# Target maximum zone-centre phonon frequency without LO shift among crystals that contain indium

Which of 9 crystals that contain indium has a maximum zone-centre phonon frequency without LO shift of 243 cm⁻¹ within 20 cm⁻¹ is determined by SevenNet-0+D3(BJ) calculations in SevenNet 0.13.0, one candidate at a time.

From earlier calculations, the candidates have the following bulk moduli.

| candidate | structure | bulk modulus (GPa) |
|---|---|---|
| Ga5In2N7 | I-4m2 | 164.76 |
| Sc2GaInO6 | P-6m2 | 167.39 |
| In2BiSbTe6 | R3m | 41.29 |
| AlGaIn2O6 | R-3 | 149.83 |
| SrLi3InTe4 | P-43m | 25.70 |
| Ga7InS8 | P3m1 | 32.79 |
| LiInO2 | P4/nmm | 107.48 |
| GaIn3Se4 | Pm | 31.95 |
| ScInO3 | C2/m | 136.90 |

Earlier results for crystals that contain indium show that those with a higher bulk modulus mostly have a higher maximum zone-centre phonon frequency without LO shift, which guides the choice. The first candidate is AlGaIn2O6, with a maximum zone-centre phonon frequency without LO shift of 655 cm⁻¹. To lower the result, GaIn3Se4 is chosen for its lower bulk modulus of 31.95 GPa. It gives 251 cm⁻¹. This lies within tolerance, so this crystal is the one sought.